Which share of Au replaced by Ag brings Au (P6_3/mmc) to the target maximum zone-centre vibration frequency?

We want the share of Au replaced by Ag that brings the maximum zone-centre vibration frequency of Au (P6_3/mmc) to 190.34 cm⁻¹, allowing 1.00 cm⁻¹ either way. Calculations with PBEsol in SIESTA settle this. The settings we can compute are limited to 0, 25, 50, 75 and 100 %.

Our first run is at 50 % and gives 184.26 cm⁻¹. That is too low, and one run does not tell us which way to go, so we try a second run at 100 %. It gives 194.25 cm⁻¹. Drawing a straight line through the last two results puts the target at about 80 %. We run at 75 %, the closest setting available, and get 190.51 cm⁻¹. This is close enough to the target of 190.34 cm⁻¹, and the search ends after three runs.

The table below lists every run from this section in the order it was carried out.

\begin{tabular}{lr}
\hline
share replaced (\%) & max. vibration at Γ (cm⁻¹) \\
\hline
50 & 184.26 \\
100 & 194.25 \\
75 & 190.51 \\
\hline
\end{tabular}